Question: which of these 14 crystals that contain zinc reaches a band gap of 1.749 eV, within 0.080 eV? We answer it with PBE in GPAW 26.7.0, one candidate per run. The structures used here come from an earlier relaxation with PBEsol, which is another method. We already know the mean atomic mass of all candidates. The table gives it.

```
candidate      structure  mean atomic mass (u)
Zn2In2O5        P6_3/mmc                    49
Zn2HgTe2Se          P3m1                   111
Y2ZnSe4           spinel                    80
MgZn2O3             C2/m                    34
MgZnCd2F8           Immm                    39
Zn3HgS4            P-43m                    66
ZnPbAsI             Pmm2                   119
TiZn2Pd           P4/mmm                    71
ZnCd3Se4            P3m1                    90
Zn3BeTeS3            R3m                    54
MgZn2CdS4             Pm                    49
Cu2ZnSnS4            I-4                    55
ZnGeN2            P2_1/c                    42
SrHfZn2Cd2Sb4       P2/m                   111
```

Which candidate comes next? For crystals that contain zinc, earlier results help. A higher mean atomic mass there mostly means a smaller band gap. The first candidate is Zn3BeTeS3. The calculation gives 0.541 eV. The value is below the target. So the next crystal should have a lower mean atomic mass. MgZn2O3 has 34 u, and it gives 1.819 eV. This value is close enough to 1.749 eV. We have found our crystal.